**Tuning the minimum direct gap of CaAl2SnO6 (R32) by pressure**

To establish the pressure that gives CaAl2SnO6 (R32) a minimum direct gap of 1.85 eV, within 0.01 eV, a series of SCAN calculations is run in GPAW 26.7.0. The crystal structures had been relaxed with r2SCAN beforehand. Calculations are available only at 0, 5, 10 and 15 GPa.

The search begins at 0 GPa, where the result is 1.71 eV. A value that is too low at the very edge of the range leaves only one direction open. Accordingly, 5 GPa is tried next, with a result of 1.78 eV. A linear estimate from the last two runs places the target at about 10.0 GPa. The run is made at 10 GPa, the nearest available setting, and gives 1.85 eV. With this result inside the tolerance, the search is complete after three runs.